### Selection of a crystal from crystals of space group P-3m1 for a set transverse speed of sound

The aim was to find which of 10 crystals of space group P-3m1 had a transverse speed of sound of 2.9 km/s, within 0.1 km/s. The transverse speed of sound was calculated with SevenNet-l3i5+D3(BJ) in SevenNet for one candidate at a time. The table below gives the mean nearest-neighbour distance of every candidate, as known from previous calculations.

```
candidate	mean nearest-neighbour distance (Å)
Mg2GeO4	1.8592
Mg3Sb2	2.8584
LuScAl2O6	1.9195
CeCuSnH	2.1738
CeCuSiH	2.1150
ScGa2InO6	1.9894
AlGa2InO6	1.9699
CeCuGeH	2.1324
Na3LiS4	2.4785
Mg3Bi2	2.9483
```

In earlier results for crystals of space group P-3m1, crystals whose mean nearest-neighbour distance was larger mostly had a lower transverse speed of sound. Candidates were chosen with this in mind.

The first calculation, for ScGa2InO6, yielded 3.6 km/s.

As the value exceeded the target, the next candidate was CeCuSnH, whose mean nearest-neighbour distance was larger at 2.1738 Å. The result was 2.0 km/s.

By a linear estimate from the two latest results, the target corresponds to a mean nearest-neighbour distance of about 2.0701 Å. The closest remaining candidate, CeCuSiH at 2.1150 Å, yielded 2.6 km/s.

The search ended without a match. The results so far, together with the rule that guided the search, placed the mean nearest-neighbour distance of the wanted crystal between 1.9894 Å and 2.1150 Å, but none of the untried candidates had a mean nearest-neighbour distance in that range. The closest result was that of CeCuSiH, at 2.6 km/s.